# Search over biaxial strain in the (010) plane for a wanted in-plane stress of KTiTeO (Pmm2)

At which biaxial strain in the (010) plane would the in-plane stress of KTiTeO (Pmm2) come to 1.3 GPa, within 0.1 GPa? This was determined by PBE calculations in CP2K. The workflow allowed runs at -2, -1, +1 and +2 % and at no other settings.

A first calculation was made at −1 %. The result was −0.7 GPa.

Because more stretching needs more tensile stress, a result that was too low indicated which side to search next. The workflow ran +1 % and obtained 0.6 GPa.

From the last two runs, a linear estimate placed the target near +2.1 %. The nearest available setting, +2 %, gave 1.3 GPa.

This value was accepted as within the tolerance, which ended the search.